**Finding the strain along [010] under uniaxial stress at which BaTiO3 (Amm2) has the desired minimum direct gap**

For BaTiO3 (Amm2), the strain along [010] under uniaxial stress is sought at which the minimum direct gap equals 2.73 eV to within 0.02 eV. The calculations use PBEsol in Quantum ESPRESSO 7.5. Only the settings 0, +1, +2 and +3 % are available for runs.

The first run, at 0 %, gives 2.50 eV.

Since the first run was made at an extreme setting and returned a value that was too low, the search can continue in one direction only. The next run used +2 % and gave 2.74 eV.

This agrees with the target of 2.73 eV within the tolerance. The search stops.